We want the pressure at which Al3As2P (Imm2) has a lattice parameter b of 11.7360 Å, to within 0.0500 Å. The runs use CHGNet 0.3.0 in the chgnet package. The available settings are 0, 1.5, 3 and 6 GPa. There are no runs at any other setting.

The first calculation, at 0 GPa, yields 11.9687 Å. We know that pressure usually shortens the lattice parameters. With the current value too high, that points to 3 GPa, and the run there gives 11.8375 Å.

A straight line through the last two runs reaches the target at about 5.3 GPa. The nearest available setting is 6 GPa, which gives 11.6021 Å. The results for 3 GPa and 6 GPa, two neighbouring settings, lie on either side of 11.7360 Å. Neither is within the tolerance. Closest is 3 GPa, at 11.8375 Å. Joining the two results with a straight line, the target is reached at about 4.3 GPa.